The aim is to find the pressure at which Hf (hcp) has a Drude plasma energy of 4.33 eV, to within 0.01 eV. Each trial setting is calculated with PBEsol using GPAW 26.7.0. Runs are available at 0, 1.5, 3 and 4.5 GPa and at no other settings.

We begin at 3 GPa and obtain 4.29 eV. The result is too low, but a single run says nothing about which way to go. A second run at 4.5 GPa gives 4.33 eV. The result is close enough to the target of 4.33 eV, and no further runs are needed.